The question is which of 11 crystals that contain strontium has a mean nearest-neighbour distance of 2.9652 Å, within 0.0400 Å. The mean nearest-neighbour distance is calculated with LDA in VASP 6.6.1, for one candidate at a time. The following table gives the mean atomic mass of every candidate. This property is known in advance.

```
candidate                   mean atomic mass (u)
SrMg4Hf (P-6m2)                             60.6
Sr2ZrSnO6 (Fm-3m)                           48.1
SrTiO3 (cubic perovskite)                   36.7
SrCaO2 (R-3m)                               39.9
SrNbO3 (P4/mbm)                             45.7
SrGeSe3 (cubic perovskite)                  79.4
Sr2Si (Pnma)                                67.8
SrRhGe3 (I4mm)                              81.7
Sr3Mo2O9 (R-3c)                             42.8
Sr2RuSnO6 (P4/mmm)                          49.1
BaSrSi12 (Amm2)                             40.1
```

Earlier results for crystals that contain strontium show that those with a higher mean atomic mass mostly have a larger mean nearest-neighbour distance. This guides the choice.

First, Sr2Si is calculated. The result is 3.1275 Å. Since this is too high, SrMg4Hf is chosen next. Its mean atomic mass, 60.6 u, is lower. It gives 2.9856 Å. So this crystal meets the target of 2.9652 Å. The search stops.